Search over biaxial strain in the (10-10) plane for a target density in Co4NiSi10 (R-3m)

Using VASP with PBE, runs for Co4NiSi10 (R-3m) at different values of biaxial strain in the (10-10) plane are made until the density comes within 0.010 g/cm³ of 4.945 g/cm³. Available settings for the runs: -4.5, -3, -1.5 and 0 %, and no others.

At −4.5 %, the first calculation returns 5.196 g/cm³. Because stretching a crystal usually lowers its density, a value that is too high means stepping toward −3 %. Result: 5.110 g/cm³. A straight line through the last two runs reaches the target near −0.1 %. The nearest available setting is 0 %, which gives 4.943 g/cm³. Close enough to 4.945 g/cm³. Done after three runs.